To find the strain along the line at right angles to a shortest lattice vector under uniaxial stress that brings the band gap of ZrPtSn2Se4S4 (single layer) to 0.743 eV within 0.007 eV, a series of r2SCAN calculations was run in GPAW 26.7.0. Calculations are, however, available only at 0, +0.75, +1.5 and +3 %, so the answer must be drawn from these settings alone.

We begin at +0.75 %, which gives 0.873 eV. To learn how the value responds, a second calculation is carried out at 0 %, the first having come out too high. It yields 0.888 eV. Since the previous step led away from the target, the setting is taken to +1.5 % on the other side, where the result is 0.843 eV. The direction was correct and the distance insufficient. A run at +3 %, further along, gives 0.747 eV. This agrees with the target of 0.743 eV to within the tolerance, and the search ends after four runs.